I searched 13 crystals of three elements for an elastic constant C11 of 81.23 GPa, with a tolerance of 10.00 GPa, calculating one candidate at a time with MACE-MPA-0+D3(BJ) in MACE 0.3.16. I collected the formation energy of the candidates from earlier calculations in this table:

| candidate | structure | formation energy (eV/atom) |
|---|---|---|
| Ca3ZnO4 | Pm-3m | -2.755 |
| Hf2SeS3 | P3m1 | -1.619 |
| InAgSe2 | P-4m2 | -0.375 |
| ZnHgS2 | R3m | -0.503 |
| LiNbS3 | R3c | -0.999 |
| ZrHf3O8 | R-3m | -3.692 |
| AlIn3Bi4 | P3m1 | 0.121 |
| ZnSnO2 | P4mm | -1.260 |
| YInO3 | R32 | -2.752 |
| Y4As2S3 | P-6m2 | -1.633 |
| MgGeO3 | R-3c | -2.211 |
| Al3Ga5Se8 | P3m1 | -0.638 |
| TaFeSb | half-Heusler | -0.238 |

I chose the next candidate using a trend from earlier results: for crystals of three elements, a higher formation energy mostly means a lower elastic constant C11.

1. I began with AlIn3Bi4. Its elastic constant C11 comes out at 49.33 GPa.
2. The value is too low, so InAgSe2 is tried next for its lower formation energy of -0.375 eV/atom. It gives 64.75 GPa.
3. The straight line through the last two points hits the target around a formation energy of -0.905 eV/atom. LiNbS3 is closest among the rest, with -0.999 eV/atom, and gives 84.99 GPa.

This is the one, and the search ends here.